### Finding the biaxial strain in the (0001) plane that gives Lu4Ti3O12 (R-3) a wanted volume per atom

The task: find the biaxial strain in the (0001) plane at which Lu4Ti3O12 (R-3) has a volume per atom of 10.87 Å³, to within 0.01 Å³. Each run is a PBEsol calculation in VASP 6.6.1. Keep in mind that runs can be done at -3, -2, -1 and 0 % and nowhere in between.

At 0 %, the first result is 10.96 Å³. The current value is too high. Since stretching a crystal usually gives it more volume, we choose -1 %, and the result is 10.88 Å³. That is close enough to 10.87 Å³, so we stop.